### Locating the pressure at which WMoTe4 (P-6m2) reached the desired change in volume per atom

We sought the pressure at which WMoTe4 (P-6m2) had a change in volume per atom of −4.478 %, within 0.300 %, and answered the question with rev-vdW-DF2 in VASP 6.6.1. Only the settings 1, 2, 3 and 4 GPa were open to calculation.

Starting at 3 GPa, the calculation gave −6.062 %.
The value was too low. Since one run alone did not indicate the direction, a second one followed at 4 GPa, giving −7.491 %.
A linear estimate from the last two runs placed the target near 1.9 GPa. The run was made at the nearest available setting, 2 GPa, and gave −4.453 %.
It fell within the tolerance, so the search stopped at this point.